The question considered here is which share of Ga replaced by Si brings the lattice parameter c of Ga4In2Se3S3 (Cm) to 8.199 Å, to within 0.003 Å. It is answered by calculations in VASP with PBE+D3(BJ). Runs were possible at 0, 8.33, 12.5 and 25 % only, and the discussion below is confined to these settings.

The first calculation, at 0 %, gives 8.251 Å.

The value obtained at the extreme setting used first is too high. This leaves only the settings on one side to be examined, beginning with 12.5 %, for which the calculation gives 8.198 Å. The result agrees with the target of 8.199 Å to within the tolerance, so no further runs are required.